Using optB86b-vdW in VASP, we calculated the Fermi velocity for one candidate at a time in order to find which of 14 crystals of space group P3m1 reaches 4.625 ×10⁵ m/s within 0.300 ×10⁵ m/s. Values of volume per atom for each candidate, taken from earlier calculations, are listed below.

| candidate | volume per atom (Å³) |
|---|---|
| CuAgIrRu | 14.305 |
| InAgAuPd | 17.974 |
| FeNiPt | 12.885 |
| InCoAgPd | 16.075 |
| AlCu | 13.777 |
| AlRu | 14.333 |
| TaVC | 12.368 |
| AlWCN | 11.893 |
| CuPtIrRu | 13.980 |
| AlAg | 16.681 |
| NbVC | 12.510 |
| HfTeSe | 27.403 |
| InNiAgPd | 16.156 |
| TaAlCN | 12.570 |

In previous work on crystals of space group P3m1, crystals with a larger volume per atom were found for the most part to have a higher Fermi velocity. This observation informed the order in which candidates were examined. The search started with FeNiPt, yielding 3.898 ×10⁵ m/s. Since the value was too low, CuAgIrRu was calculated next, its volume per atom of 14.305 Å³ being larger. The result was 4.627 ×10⁵ m/s. This crystal thus satisfies the target of 4.625 ×10⁵ m/s and concludes the search.